Out of 14 crystals of two elements, which one comes to a volume per atom of 43.240 Å³, within 2.000 Å³? We check the candidates one after another with HSE06 in the unnamed plane-wave code. To guide the search, the mean atomic mass of each candidate is listed below:

| candidate | structure | mean atomic mass (u) |
|---|---|---|
| CsI | zinc blende | 129.9 |
| NaH | P6_3/mmc | 12.0 |
| PbSe | rock salt | 143.1 |
| SnTe2 | R-3m | 124.6 |
| RbBr | rock salt | 82.7 |
| WS2 | R3m | 82.7 |
| Be2Si | antifluorite | 15.4 |
| SrO | rock salt | 51.8 |
| MgB | CsCl type | 17.6 |
| MgTe | wurtzite | 76.0 |
| ZnS | zinc blende | 48.7 |
| BaTe | zinc blende | 132.5 |
| BAs | zinc blende | 42.9 |
| SnTe | zinc blende | 123.2 |

For crystals of two elements, earlier results show that mean atomic mass and volume per atom tend to rise together: a higher mean atomic mass mostly means a larger volume per atom. We use this to pick the next candidate.

First up is BaTe, and its volume per atom is 59.967 Å³.

The result is above the target, so we turn to a crystal with a lower mean atomic mass, namely RbBr (82.7 u), which gives 42.663 Å³.

So this is the crystal we set out to find, and it took two runs to get there.